Calculations with PBE, performed in GPAW 26.7.0, are used to locate the biaxial strain in the (0001) plane at which WC (WC type) has a volume per atom of 9.748 Å³, within 0.040 Å³. Calculations are available only at the following settings: -4.5, -3, -1.5 and 0 %.

The search begins at −1.5 %, where the result is 10.267 Å³. It is well established that stretching a crystal usually gives it more volume. As the current result was too high, the setting −4.5 % was the sensible next choice, and it returned 9.774 Å³. With this result inside the tolerance, the search is complete after two runs.